# Dependence of the band gap of Cs2Li2SiO4 (P-1) on biaxial strain in the (100) plane

This section determines, by r2SCAN calculations in VASP 6.6.1, the biaxial strain in the (100) plane that brings the band gap of Cs2Li2SiO4 (P-1) to 4.649 eV within 0.020 eV. Before the calculations reported here, each structure was relaxed using PBE. The set of permitted settings is restricted to -3.6, -2.4, -1.2 and 0 %.

The first run, at 0 %, gives 4.403 eV. An extreme setting was used first and gave a value below the target. The search is thus confined to the settings on the opposite side, of which -1.2 % is taken next. It yields 4.530 eV. A straight line through the two most recent runs puts the target at roughly -2.3 %. The next run uses -2.4 %, the closest possible setting, and yields 4.651 eV. The deviation from 4.649 eV is within the tolerance. The search is complete after three runs.